## Screening of crystals that contain scandium for elastic constant C12

This memo describes a search among 8 crystals that contain scandium for one with an elastic constant C12 of 115.03 GPa, within 4.00 GPa. Candidates are calculated one by one with MACE-MPA-0+D3(BJ) in MACE. The table below lists the volume per atom of each candidate, as known from earlier calculations.

| candidate | structure | volume per atom (Å³) |
|---|---|---|
| YSc3InN5 | R3m | 12.1 |
| ScGaIn2Sb4 | P3m1 | 33.2 |
| ScBiTe2S | R3m | 27.6 |
| YSc3GaN5 | R3m | 11.4 |
| YSc3AlN5 | R3m | 11.2 |
| ScSb3Te4Se2 | R3m | 29.0 |
| ScAl3O6 | R3 | 9.3 |
| YScAlN3 | P3m1 | 11.2 |

The selection relies on a trend seen in earlier results for crystals that contain scandium: those with a larger volume per atom mostly have a lower elastic constant C12.

For YSc3InN5, the first candidate, the calculated elastic constant C12 is 108.59 GPa.

With the result too low, a candidate with a smaller volume per atom is selected, namely YSc3AlN5 at 11.2 Å³. It yields 120.37 GPa.

Since the result exceeds the target, the next candidate should have a larger volume per atom. This is YSc3GaN5 (11.4 Å³), which gives 116.19 GPa.

This crystal meets the target of 115.03 GPa within the tolerance and is the one sought.